A target mean nearest-neighbour distance among crystals that contain tungsten

Calculations with PET-MAD-S 1.6 in UPET search 12 crystals that contain tungsten for a mean nearest-neighbour distance of 1.851 Å, within 0.030 Å. One candidate is calculated at a time.

For all candidates, the mean atomic mass is known in advance. The values are as follows.

| candidate | structure | mean atomic mass (u) |
|---|---|---|
| Ti3Cu4W | I4mm | 72.70 |
| WO3 | R-3c | 57.96 |
| AlW6SiC4 | P-6m2 | 100.51 |
| WC | wurtzite | 97.93 |
| AlWB | Cmcm | 73.88 |
| W2MoS6O3 | Cmmm | 58.67 |
| NbWPC | Pmma | 79.93 |
| W4BSe | I-4m2 | 137.52 |
| ZrNb3WC5 | R3m | 61.38 |
| W2Mo3N5 | P-6m2 | 72.56 |
| CrW2O9 | Cmmm | 46.97 |
| VW2Si4Ge2 | Fmmm | 75.14 |

The search was guided by earlier results for crystals that contain tungsten. In these, the mean nearest-neighbour distance is mostly larger where the mean atomic mass is higher.

The first candidate is ZrNb3WC5. Its mean nearest-neighbour distance is 2.231 Å.

The result is above the target. So the next candidate has a lower mean atomic mass: CrW2O9, at 46.97 u. It gives 1.848 Å.

This crystal is therefore the one sought.